The target was an ionisation energy of 6.67 eV, within 0.10 eV, among 13 sheets that contain magnesium. Calculations used HSE06@PBE in GPAW 26.7.0, one candidate at a time. Before these calculations, the structures were relaxed with PBE+D3(BJ). Earlier calculations had already given the band gap for every candidate. These values are shown in the table.

| candidate | form | band gap (eV) |
|---|---|---|
| MgH2O2 | 3 layers | 5.029 |
| MgZnH4O4 | single layer | 4.363 |
| MgZnI4 | single layer | 2.938 |
| Mg4H2O5 | single layer | 4.158 |
| MgZnCl4 | 2 layers | 5.977 |
| Mg2Br3Cl | 2 layers | 5.961 |
| MgCl2 | 2 layers | 7.273 |
| CaMgCl4 | 2 layers | 6.850 |
| MgZnBr4 | 2 layers | 4.667 |
| MgPb3I8 | single layer | 3.342 |
| MgBr2 | 4 layers | 5.732 |
| Mg2SnBr6 | 2 layers | 3.593 |
| MgCdCl4 | single layer | 5.581 |

Among sheets that contain magnesium, a larger band gap had mostly gone with a higher ionisation energy in earlier results. The search used this as a guide, within sheets that contain magnesium only. For MgCdCl4, the first candidate, the result was 8.86 eV. Above target, so the search moved to a smaller band gap: Mg2SnBr6 (3.593 eV) gave 6.78 eV. A linear estimate from the last two results placed the target near a band gap of 3.488 eV. The closest candidate left was MgPb3I8, at 3.342 eV, which gave 6.62 eV. It matched 6.67 eV within the tolerance, which identified it as the crystal looked for. The search took three runs.